Matching a set minimum direct gap: survey of crystals of space group P-4m2 that contain selenium

Which of 8 crystals of space group P-4m2 that contain selenium has a minimum direct gap of 1.76 eV, within 0.10 eV? Candidates are calculated one by one, using LDA in GPAW with local orbitals. Relaxed structures from r2SCAN served as the starting point for these calculations. The candidates and their known mean atomic masses are listed below.

| candidate | mean atomic mass (u) |
|---|---|
| Mg2TeSe | 64 |
| Zn2SeS | 60 |
| Mg2SeS | 40 |
| Pb2SeS | 131 |
| Ca2SeS | 48 |
| Cd2TeSe | 108 |
| Be2SeS | 32 |
| Be2TeSe | 56 |

In crystals of space group P-4m2 that contain selenium, earlier calculations show the minimum direct gap tending to be smaller when the mean atomic mass is higher. Candidates are chosen with this in mind. Ca2SeS was calculated first and gives 2.93 eV. The value exceeds the target. We therefore moved to Mg2TeSe, whose mean atomic mass is higher at 64 u, and obtained 1.76 eV. That identifies the crystal sought. The search is complete after two runs.